Finding the shear strain between [1-100] and [11-20] that gives La2O3 (P-3m1) the wanted mean nearest-neighbour distance

We want the shear strain between [1-100] and [11-20] at which La2O3 (P-3m1) has a mean nearest-neighbour distance of 2.403 Å, within 0.001 Å. The calculations for this are done with PBEsol in VASP. We can only run the calculations at the following settings: 0, +2.25, +4.5 and +6.75 %. Values in between are not available.

The first run, at 0 %, gives 2.418 Å.
Here is what we know so far: the first run used the end of the range, and its value is too high. The remaining settings all lie on one side of it. Trying +2.25 % next, we get 2.411 Å.
With a straight line through the two latest results, we expect the target near +4.8 %. The nearest setting we have is +4.5 %, and there we get 2.405 Å.
We moved in the right direction, but not far enough yet. The next run is at +6.75 %, and it gives 2.399 Å.
Neither +4.5 % nor +6.75 % gets within the tolerance, even though the target of 2.403 Å lies between their results and no setting lies between them. We take +4.5 % as the closest, with 2.405 Å. For a rough idea, a straight line between the two results meets the target at about +5.2 %.

For an overview, the following table collects all the runs in the order they were carried out.

\begin{tabular}{lr}
\hline
strain (\%) & mean nearest-neighbour distance (Å) \\
\hline
0 & 2.418 \\
2.25 & 2.411 \\
4.5 & 2.405 \\
6.75 & 2.399 \\
\hline
\end{tabular}